The question is which of 13 crystals of space group I-42d has a longitudinal speed of sound of 3.235 km/s, within 0.100 km/s. It is answered by calculating the longitudinal speed of sound of the candidates one by one, with PET-OMat-S in UPET.

For all candidates, the mean atomic mass is known in advance. It is given in the table below.

```
candidate,mean atomic mass (u)
AlAgTe2,97.5
Si2PbN4,45.6
AgPN2,41.7
LaY3Al8,51.8
InBN2,38.4
LiGaS2,35.2
ZnSnAs2,83.5
AlCuTe2,86.4
CdPbP2,95.4
LiGaTe2,83.0
BeSiAs2,46.7
KMnO2,31.5
In2AsP,83.9
```

The choice of candidates can be guided by earlier results for crystals of space group I-42d. In those, the longitudinal speed of sound was mostly lower when the mean atomic mass was higher. The calculation is first made for LiGaS2, giving 5.152 km/s. The value is too high. The next candidate is therefore LiGaTe2, whose mean atomic mass of 83.0 u is higher, and 3.202 km/s is found for it. The target, 3.235 km/s, is met within the tolerance, so the search ends with this crystal after two runs.